The search covers 10 crystals that contain oxygen. Target: a density of 5.5 g/cm³, tolerance 0.1 g/cm³. Each candidate is calculated separately with MACE-MPA-0 in MACE 0.3.16.

Known mean atomic mass for all candidates:

```
candidate	structure	mean atomic mass (u)
Sr2MnO4	I4/mmm	42.02
SrCuO2	P4/mmm	45.79
EuSnCl2O2	P4mm	62.26
Mg2Zn3CdO6	Cm	37.76
Na2Ga2Si3GeO12	P1	26.71
ZnBe3O4	Pm	19.55
Gd3Sc4InO12	P3m1	47.92
BaBiO3	R-3	78.86
Re2WO9	P-3m1	58.35
SrCaZr2O6	Fm-3m	40.61
```

Within crystals that contain oxygen, earlier results link a higher mean atomic mass to a higher density in most cases. The selection relies on this. The first candidate is BaBiO3, with a density of 7.6 g/cm³. The result is above the target, so the next candidate has a lower mean atomic mass: Gd3Sc4InO12, at 47.92 u. It gives 6.3 g/cm³. Joining the last two results by a straight line gives a mean atomic mass of roughly 28.88 u for the target. The closest candidate left is Na2Ga2Si3GeO12, with 26.71 u. It gives 4.0 g/cm³. A straight line through the last two results places the target at a mean atomic mass of about 40.54 u. Of the remaining candidates, SrCaZr2O6 is nearest, at 40.61 u, and gives 4.6 g/cm³. Since the value falls short of the target, SrCuO2 is chosen next for its higher mean atomic mass of 45.79 u. Result: 5.6 g/cm³. This crystal satisfies the requirement, so no further candidates are checked. Total: five runs.